Using HSE06 in VASP 6.6.1, we searched for the share of Hf replaced by Sn at which HfO2 (P4_2/nmc) has a lattice parameter c of 5.356 Å, within 0.010 Å. Only 0, 25, 50, 75 and 100 % are available as settings for the runs.

The run at 25 % gives 5.208 Å.

This is too low. To find the direction, we made a second run at 50 %, which gives 5.253 Å.

The step was in the right direction but too short. A run at 75 % gives 5.358 Å.

This is within the tolerance, and the search ends.